Picking from crystals that contain lead by elastic constant C11

Candidates are 9 crystals that contain lead. Want elastic constant C11 at 68.48 GPa, within 1.00 GPa. PET-OMat-S+D3(BJ) in UPET, one at a time. Each candidate already has a calculated formation energy. The values are below.

| candidate | structure | formation energy (eV/atom) |
|---|---|---|
| CdPbI4 | P3m1 | −0.8958 |
| BaPb2P2 | P-3m1 | −0.3441 |
| SnPbBr6 | R3 | −1.0417 |
| SnPbI6 | R3 | −0.7627 |
| ZnPbI4 | P3m1 | −0.8203 |
| ZnPbTe2 | P6_3mc | −0.1755 |
| MgCdPb2P4 | I-4 | 0.0506 |
| HgPbTe2 | R3m | −0.0482 |
| TiPbI3Cl3 | P3 | −1.3344 |

We pick using a trend seen before in crystals that contain lead. Those with a higher formation energy mostly have a higher elastic constant C11. The trend is not assumed beyond crystals that contain lead.

Run 1 is BaPb2P2. Its elastic constant C11 comes out at 56.43 GPa. Too low a result points to a higher formation energy, and HgPbTe2, at −0.0482 eV/atom, is calculated next, yielding 35.32 GPa. HgPbTe2 moved away from the target, against the rule of thumb. So formation energy is not all that counts. Search continues. Under target, so higher formation energy next. Candidate MgCdPb2P4, formation energy 0.0506 eV/atom. Result: 68.14 GPa. So this crystal meets the target of 68.48 GPa. Search finished after three runs.